Locating a chosen density among crystals that contain boron

This section searches 12 crystals that contain boron for a crystal with a density of 10.744 g/cm³, to within 0.300 g/cm³. Each candidate in turn is calculated in the unnamed code with PBE.

Each candidate's mean atomic mass is known beforehand and appears in the table below.

| candidate | structure | mean atomic mass (u) |
|---|---|---|
| B2SbAs | P-4m2 | 55 |
| In5BN6 | Cm | 56 |
| NbB2 | P6/mmm | 38 |
| LuRh3B2 | P6/mmm | 84 |
| Mo3B | Cmcm | 75 |
| VB2 | P6/mmm | 24 |
| AlB3Sb4 | P-43m | 68 |
| BAsO4 | I-4 | 25 |
| CaSnB2O6 | R-3 | 28 |
| TaB2 | P6/mmm | 68 |
| CsBe2BO3F2 | R32 | 28 |
| B3P2N | Cmc2_1 | 18 |

Previous results for crystals that contain boron indicate that a higher mean atomic mass mostly comes with a higher density. Candidates are chosen with this in mind.

1. The first candidate is CaSnB2O6, whose density comes out at 4.029 g/cm³.
2. With the last value too low, LuRh3B2 is taken next, as its mean atomic mass (84 u) is higher. The calculation yields 10.691 g/cm³.

With this result inside the tolerance, the search among the crystals stops here.